We searched 10 crystals of space group R3m for one with an effective hole mass of 0.31 mₑ, within 0.02 mₑ, calculating the effective hole mass of each candidate in turn with r2SCAN in VASP.

We started from the band gap of the candidates, which earlier calculations had already provided, as given below.

| candidate | band gap (eV) |
|---|---|
| B2SbP | 0.5 |
| Cd7Te5Se2 | 0.7 |
| ZnAlPS | 2.6 |
| CsKGe2I6 | 1.2 |
| Cd4HgS5 | 0.9 |
| ZrHf2Ge2O10 | 2.5 |
| Zn4CdTe4Se | 0.8 |
| BaPH | 1.1 |
| Al3GaInP5 | 1.5 |
| TaCu3Se3S | 1.8 |

Earlier results for crystals of space group R3m showed that those with a larger band gap mostly had a larger effective hole mass, and this guided the choice of candidates. We started with ZnAlPS, which gave 0.39 mₑ. With the result too high, we chose ZrHf2Ge2O10, whose band gap of 2.5 eV was smaller. Its calculation gave 1.07 mₑ. With ZrHf2Ge2O10, the result moved away from the target although the rule of thumb suggested otherwise, so the band gap was not the only factor at work. The search continued. Since the value was too high, the next candidate had a smaller band gap. This was Cd7Te5Se2, with a band gap of 0.7 eV, and it gave 0.24 mₑ. The last two results, joined by a straight line, suggested a band gap of about 0.9 eV. The next run was therefore for Cd4HgS5, at 0.9 eV, and gave 0.31 mₑ. This was the crystal we had been looking for, and the search ended there.